The aim here is to find the share of F replaced by Br at which the mean nearest-neighbour distance of KF (rock salt) reaches 3.1157 Å, within 0.0200 Å. Calculations with PBEsol in Quantum ESPRESSO provide the answer. Runs are available at 0, 25, 50, 75 and 100 % and at no other settings.

A first calculation at 50 % yields 3.0552 Å. Too low, then. With just one result there is no telling which way to turn, so the search tries 75 % next and obtains 3.1734 Å. No available setting delivers the target of 3.1157 Å within the tolerance. It lies between the results of the neighbouring settings 50 % and 75 %, of which 75 % is closer at 3.1734 Å. Drawing a straight line between those two results suggests the target would be met at around 63 %.